This search looked for the share of Ni replaced by Zn that gave TiNi4SiO8 (F-43m) a net spin moment per atom of 0.43 μB, within 0.02 μB. The net spin moment per atom was calculated with PBE+U, using VASP. Before these calculations, all structures had been relaxed with PBEsol. For this question, the available settings were 0, 25, 50 and 75 %, and each run used one of these values.

The first run, at 50 %, gave 0.29 μB. The value was below the target. Since one run could not show the direction, a second run was made at 75 %, which gave 0.14 μB.

A linear estimate from the last two runs put the target at about 27 %. The closest setting available was 25 %, and the run there gave 0.43 μB. This met the target of 0.43 μB within the tolerance, so the search was complete.